## Finding the strain along [001] under uniaxial stress that gives SrCoNO2 (P4/mmm) the net spin moment per atom we want

Our task is to find the strain along [001] under uniaxial stress at which SrCoNO2 (P4/mmm) has a net spin moment per atom of 0.08 μB, within 0.01 μB. We shall do this by running PBEsol calculations in VASP 6.6.1. Only the following settings are available for the runs: -1, 0, +1 and +2 %.

The first run, at +2 %, gives 0.15 μB. Our first run sat at one end of the range of settings, and the value it gave was too high. The only way forward is towards the other end, so we try +1 % next and obtain 0.12 μB. The last two runs define a straight line, which crosses the target near -0.3 %. The closest setting on offer is 0 %. It gives 0.08 μB. This is near enough to 0.08 μB, so we stop after three runs.